The band gap of WS2 (R3m) is to be brought to 0.93 eV, within 0.01 eV, by choosing the biaxial strain in the (0001) plane. Calculations use LDA in GPAW. The structures were not relaxed with the method used here but with PBE+D3(BJ). Only the settings -3.6, -2.4, -1.2 and 0 % are available for calculation.

The search starts at −2.4 %, which gives 0.88 eV. The value is too low. The direction is not yet known, so a further run is made at −3.6 %. It yields 0.93 eV. This is within the tolerance. The search is complete.